Strain along the line at right angles to a shortest lattice vector under uniaxial stress and the minimum direct gap of MoTeSe (single layer)

The task is to locate the strain along the line at right angles to a shortest lattice vector under uniaxial stress for which the minimum direct gap of MoTeSe (single layer) equals 1.083 eV, with a tolerance of 0.006 eV. All runs use PBE in CP2K 2026.2. Runs can be carried out at -1.2, 0, +1.2 and +2.4 %, and at no other settings.

The search begins at 0 %, where the result is 1.161 eV. The value is too high. Since one run alone does not indicate the direction, a second calculation follows at -1.2 %, yielding 1.196 eV. According to a linear estimate from the last two runs, the target lies at about +2.7 %. A run at the nearest available setting, +2.4 %, gives 1.080 eV. With this value inside the tolerance, no further runs are needed.

The following table collects every run described in this article, arranged in the sequence in which it was performed.

| strain (%) | minimum direct gap (eV) |
|---|---|
| 0 | 1.161 |
| -1.2 | 1.196 |
| 2.4 | 1.080 |